Question: at what biaxial strain in the (111) plane does the Fermi velocity of AlRu (CsCl type) reach 5.718 ×10⁵ m/s, within 0.010 ×10⁵ m/s? I answered this with WC+SOC calculations in Elk. All calculations use structures relaxed previously with PBEsol. Only -1.5, -0.75, 0, +0.75 and +1.5 % can be run, and nothing in between.

First run, at 0 %: 5.592 ×10⁵ m/s. Below the target, and one run cannot tell which way to move. At +0.75 %: 5.523 ×10⁵ m/s. A straight-line estimate through the last two runs gives about −1.37 %. Running the nearest setting, −1.5 %, yields 5.718 ×10⁵ m/s. That is close enough to 5.718 ×10⁵ m/s to be within the tolerance, so no further runs are needed.